For W2MoSi6 (C222), the pressure is sought at which the density comes to 8.916 g/cm³ (within 0.020 g/cm³). Calculations with MACE-MPA-0 in MACE were used for this. Apart from 0, 4, 8, 12 and 16 GPa, no settings are accessible to the runs.

Starting at 0 GPa, the result is 8.697 g/cm³.

The value so far is too low. Since pressure raises the density, the next run uses 8 GPa, which gives 8.915 g/cm³. This falls within the tolerance, so the search is complete after two runs.